Which of the crystals that contain indium has the formation energy I want?

The aim is a crystal with a formation energy of −0.4836 eV/atom, within 0.0500 eV/atom, chosen from 16 crystals that contain indium. Candidates are calculated one by one with r2SCAN in VASP. For each candidate the mean nearest-neighbour distance is already available from earlier calculations. I list them here.

| candidate | structure | mean nearest-neighbour distance (Å) |
|---|---|---|
| AlGa2InSb2As2 | Cm | 2.53 |
| GaIn2S3 | Immm | 2.71 |
| Al3InBi3As | Cm | 2.64 |
| Sc2Al3InCd3O12 | Cm | 1.98 |
| Ga5In3As8 | Cm | 2.49 |
| InBiSb | P6_3/mmc | 3.19 |
| GaInS2 | I222 | 2.54 |
| Al3InPN3 | Pm | 1.97 |
| AlIn2Sb2P | P3m1 | 2.60 |
| AlGa2InSbAs3 | Cm | 2.50 |
| In2AsP | P-4m2 | 2.59 |
| Sc2AlInN4 | P-4m2 | 2.05 |
| AlGa2In3P6 | Cm | 2.41 |
| In2Co | P4/mmm | 2.66 |
| Ca3In | Fm-3m | 3.49 |
| In2Ru | Fddd | 2.79 |

Among crystals that contain indium, a larger mean nearest-neighbour distance has mostly gone with a higher formation energy in earlier results, so I let that steer the search.

Starting with Ga5In3As8, I get −0.4146 eV/atom.

That is too high, so I turn to a crystal with a smaller mean nearest-neighbour distance: AlGa2In3P6, at 2.41 Å. It gives −0.4505 eV/atom.

That is within the tolerance, so this is the crystal I was looking for.